Which of 9 crystals with the zinc-blende structure reaches a volume per atom of 20.1 Å³, within 0.9 Å³? PBE+SOC calculations in VASP test one candidate at a time. The table gives the known mean atomic mass for every candidate.

| candidate | mean atomic mass (u) |
|---|---|
| GdO | 86.6 |
| SnO | 67.4 |
| HgTe | 164.1 |
| InF | 66.9 |
| GaN | 41.9 |
| MoSb | 108.9 |
| PbS | 119.6 |
| GaSb | 95.7 |
| BAs | 42.9 |

The choice is guided by earlier results for crystals with the zinc-blende structure: a higher mean atomic mass has mostly come with a larger volume per atom.

1. Starting with BAs, the calculated volume per atom is 14.0 Å³.
2. To go up, the next choice is SnO, whose mean atomic mass of 67.4 u is higher. It gives 20.5 Å³.

That matches the target of 20.1 Å³, so this is the crystal sought, found after two runs.